### Finding a crystal with a target maximum zone-centre phonon frequency without LO shift among crystals that contain mercury

In this example we have 12 crystals that contain mercury and want to find one whose maximum zone-centre phonon frequency without LO shift is 114.42 cm⁻¹, within 20.00 cm⁻¹. The maximum zone-centre phonon frequency without LO shift is calculated for one candidate at a time, using MACE-MPA-0 in MACE 0.3.16.

The table below lists the volume per atom of all candidates, taken from calculations done earlier.

```
candidate   structure  volume per atom (Å³)
Be2HgS3        P6_3mc                 17.94
Ag2Hg          P6/mmm                 19.57
TiHgB2O6          R-3                 10.89
Au2HgSiSe4      I-42m                 26.38
HgPb5Te6        P-6m2                 43.49
Cd4HgTe5         Imm2                 36.86
MgHgTeSe         P3m1                 32.69
Zn6HgO7          C2/m                 11.30
HgPbSe2          P3m1                 36.07
Cu2HgSiSe4      I-42m                 23.39
MgHgSe2           R3m                 29.05
BeHg2SeS2        P3m1                 23.27
```

A helpful pattern comes from earlier results for crystals that contain mercury: when the volume per atom is larger, the maximum zone-centre phonon frequency without LO shift is mostly lower. We use this to decide where to look.

To get started, we calculate Be2HgS3 and obtain 595.20 cm⁻¹. Since the result is too high, the next candidate should have a larger volume per atom. MgHgTeSe, at 32.69 Å³, gives 262.86 cm⁻¹. From a linear estimate based on the last two results, the target lies at a volume per atom of about 39.28 Å³. Among those left, Cd4HgTe5 is nearest (36.86 Å³) and gives 144.21 cm⁻¹. The result is too high. Following our rule, we turn to HgPb5Te6, which has a larger volume per atom of 43.49 Å³, and obtain 110.79 cm⁻¹. Since this result falls within the tolerance, we have found the crystal that matches 114.42 cm⁻¹, after four runs.